At which biaxial strain in the (010) plane does the volume per atom of HfSnS4 (Imma) reach 23.41 Å³, to within 0.04 Å³? Calculations with MACE-MPA-0 in MACE 0.3.16 are used to find out. Calculations can be run only at the following settings: -2.25, -1.5, -0.75 and 0 %.

The search starts at -2.25 %. The result there is 23.17 Å³. So far the result is too low. Given that stretching a crystal usually gives it more volume, the setting on the side indicated is -0.75 %, and it yields 23.67 Å³. Drawing a straight line through the last two results, we expect the target at about -1.53 %. The nearest setting we can use is -1.5 %. It gives 23.42 Å³. That is close enough to the target to count, and the search ends here.

The table below lists every run described above, in the order in which it was carried out.

```
strain (%),volume per atom (Å³)
-2.25,23.17
-0.75,23.67
-1.5,23.42
```